The density of SnF2 (P2_12_12_1) as a function of strain along [100] under uniaxial stress, with a search for a target value

I look for the strain along [100] under uniaxial stress at which the density of SnF2 (P2_12_12_1) comes to 5.05 g/cm³, within 0.01 g/cm³, using rev-vdW-DF2 in VASP 6.6.1. I can give results for -2, -1, 0, +1 and +2 % only, since these are the settings at which runs are possible.

My first run is at 0 % and yields 5.02 g/cm³. The value so far is too low. Since stretching a crystal usually lowers its density, I moved to -1 %, which gave 5.05 g/cm³. This falls within the tolerance, so I ended the search.